The biaxial strain in the (0001) plane is sought at which Zn3TlAs2P (P-6m2) has an in-plane stress of -1.487 GPa, to within 0.100 GPa. The in-plane stress is calculated with r2SCAN using VASP 6.6.1. Calculations are available only at the following settings: -1, -0.5, +0.5 and +1 %.

A first calculation at +1 % gives 0.869 GPa. It is known that more stretching needs more tensile stress. As the value was too high, the search moved to -0.5 %, and the result was -0.721 GPa. The linear estimate from the last two runs is about -1.22 %. The run is made at -1 %, the nearest available setting, and gives -1.500 GPa. This is within the tolerance, and the search was stopped after three runs.